Mean nearest-neighbour distance of BP (zinc blende) as a function of thickness of a film with (110) faces

At which thickness of a film with (110) faces does the mean nearest-neighbour distance of BP (zinc blende) equal 1.9325 Å, within 0.0010 Å? The question is answered by PBE calculations in ABINIT. Results may be obtained at 6.4, 8, 9.6 and 11.3 Å, but not at intermediate or other settings.

Starting at 6.4 Å, the calculation gives 1.9158 Å. The value from the first run was too low, and that run already used an extreme setting. So the search can only go one way. 9.6 Å comes next and gives 1.9328 Å. As this is within the tolerance of the target value, no further runs were made. The search required two runs.